### Searching films with (110) faces for a target minimum direct gap

Goal: find among 15 films with (110) faces one with a minimum direct gap of 3.49 eV within 0.10 eV. Candidates are calculated one after another using LDA in VASP. Known mean nearest-neighbour distances from earlier calculations, listed by candidate:

| candidate | crystal structure | film | mean nearest-neighbour distance (Å) |
|---|---|---|---|
| Si6AsN5O3(110) | – | 14 Å, As at the surface | 1.701 |
| InAlN2(110) | I-42d | 8.2 Å | 1.902 |
| Pb5SeS4(110) | I4/mmm | 5.9 Å | 2.695 |
| InSb(110) | zinc blende | 9.1 Å | 2.788 |
| AlP(110) | zinc blende | 5.8 Å | 2.330 |
| MgO(110) | zinc blende | 8.0 Å | 1.909 |
| Al2Ga3N5(110) | – | 8 Å, Al at the surface | 1.858 |
| Si2N2O(110) | Cmc2_1 | 4.7 Å | 1.630 |
| In2Si2O7(110) | C2/m | 15.4 Å | 1.715 |
| SrO(110) | rock salt | 3.6 Å | 2.273 |
| Si6SbN5O3(110) | – | 14 Å, Sb at the surface | 1.716 |
| In2SbP(110) | – | 9 Å, P at the surface | 2.614 |
| YScAl2N4(110) | – | 8 Å, Y at the surface | 2.043 |
| PbSe(110) | rock salt | 17.4 Å | 2.880 |
| LuScAl2N4(110) | – | 8 Å, Lu at the surface | 2.042 |

The search relies on earlier results for films with (110) faces. In these, the minimum direct gap is mostly smaller where the mean nearest-neighbour distance is larger. AlP(110) is calculated first. It gives 0.50 eV. The result is below the target. Si2N2O(110) has a smaller mean nearest-neighbour distance (1.630 Å) and is tried next. It gives 3.54 eV. This crystal fits. The search is complete after two runs.